This page records a search among 11 films with (010) faces that contain sulfur for a band gap of 1.646 eV (tolerance 0.100 eV). Each candidate was calculated individually with PBEsol as implemented in Quantum ESPRESSO.

Earlier calculations provide the mean nearest-neighbour distance for every candidate, as given in the following table.

| candidate | crystal structure | film | mean nearest-neighbour distance (Å) |
|---|---|---|---|
| CuAgS(010) | Pnma | 7.9 Å | 2.2603 |
| TiVS2(010) | – | 12 Å, Ti at the surface | 2.3195 |
| MgCd3Se2S2(010) | Cm | 10.5 Å | 2.4914 |
| InS(010) | Pnnm | 10.7 Å | 2.5754 |
| GaBSO2(010) | Ima2 | 9.0 Å | 1.6505 |
| PbSO3(010) | P2_1/m | 8.0 Å | 1.7362 |
| ZnSiS3(010) | Cc | 22.2 Å | 2.1275 |
| PdSeS(010) | P2_1/c | 5.8 Å | 2.2619 |
| HfTiV2S4(010) | – | 12 Å, Hf at the surface | 2.3555 |
| CaCdS2O8(010) | Amm2 | 3.5 Å | 1.6295 |
| CsSO2F(010) | Pnma | 9.5 Å | 1.8561 |

Earlier results for films with (010) faces that contain sulfur show that those with a larger mean nearest-neighbour distance mostly have a smaller band gap. This tendency guides the choice of the next candidate.

For TiVS2(010), the first candidate, the calculated band gap is 0.000 eV. To raise the result, a candidate with a smaller mean nearest-neighbour distance is needed. PbSO3(010), at 1.7362 Å, gives 2.542 eV. The last two results define a straight line. It reaches the target at a mean nearest-neighbour distance of about 1.9418 Å. Among those left, CsSO2F(010) is closest, at 1.8561 Å, and gives 4.047 eV. With CsSO2F(010), the result departed from the target despite the rule of thumb. Other factors besides the mean nearest-neighbour distance evidently play a part, and the search goes on. To lower the result, a candidate with a larger mean nearest-neighbour distance is needed. PdSeS(010), at 2.2619 Å, gives 0.531 eV. Linear estimate from the last two results: a mean nearest-neighbour distance of about 2.1332 Å. The closest remaining candidate is ZnSiS3(010), at 2.1275 Å. It gives 1.684 eV. This crystal meets the target within the tolerance and is the one sought.